The task is to find, among 13 point defects in crystals that contain silicon, a crystal with a substitution energy of 4.42 eV, within 0.20 eV. Candidates are calculated one after another with PET-OMat-S in UPET.

The following table gives the change in volume per atom of the candidates, as obtained in earlier calculations.

| candidate | crystal structure | defect | change in volume (%) |
|---|---|---|---|
| PtSi | Pnma | Bi-doped, cell of 32 atoms | 4.7 |
| TiPt6Si2 | P-6 | Zn-doped, cell of 27 atoms | 0.4 |
| Si2SnN4 | Pm | Sb-doped, cell of 28 atoms | 2.8 |
| HfNi2Si2 | I4/mmm | Ag-doped, cell of 25 atoms | 2.5 |
| SiGe5N8 | I-4 | Sb-doped, cell of 28 atoms | 2.6 |
| Si5Ge2Sn | P3m1 | Sb-doped, cell of 32 atoms | 1.8 |
| Si7Ge6Sn | R3m | Al-doped, cell of 42 atoms | 0.5 |
| Si5Sn | P3m1 | As-doped, cell of 24 atoms | -2.0 |
| Co3NiSi8 | Pmmm | Ge-doped, cell of 24 atoms | 1.3 |
| Zr5Si3 | P6_3/mcm | Sb-doped, cell of 48 atoms | 0.9 |
| ZrSi2Ge3N8 | Imm2 | Bi-doped, cell of 28 atoms | 4.5 |
| HfSiC2 | Cm | N-doped, cell of 32 atoms | -0.7 |
| InPt5Si | P4/mmm | Sb-doped, cell of 28 atoms | 2.7 |

In earlier results for point defects in crystals that contain silicon, the change in volume per atom and the substitution energy mostly rise together: a larger change in volume per atom goes with a higher substitution energy. This is used to select the next candidate. The calculation for Sb-doped Si5Ge2Sn, the first candidate, yields 0.80 eV. Too low. We move to a larger change in volume per atom and take Bi-doped PtSi, whose change in volume per atom is 4.7 %. The result is 4.51 eV. This crystal is therefore the one that was sought, and the search ends here.